The question is which biaxial strain in the (001) plane gives Mg2AlAgSe4 (I-42m) a minimum direct gap of 3.335 eV, to within 0.006 eV. I answered it with HISS calculations in the unnamed plane-wave code. Runs are only available at 0, +0.8, +1.6 and +2.4 %.

Starting at 0 %: 3.423 eV. The value from the first run, at the edge of the available settings, is too high. That leaves one direction only, and +1.6 % gives 3.355 eV.

Drawing a straight line through the last two results gives about +2.07 %. At +2.4 %, the closest setting, the result is 3.323 eV. +1.6 % and +2.4 % sit next to each other and their results straddle 3.335 eV, but both fall outside the tolerance. The nearer one is +2.4 %, at 3.323 eV. A linear estimate between them gives roughly +2.10 %.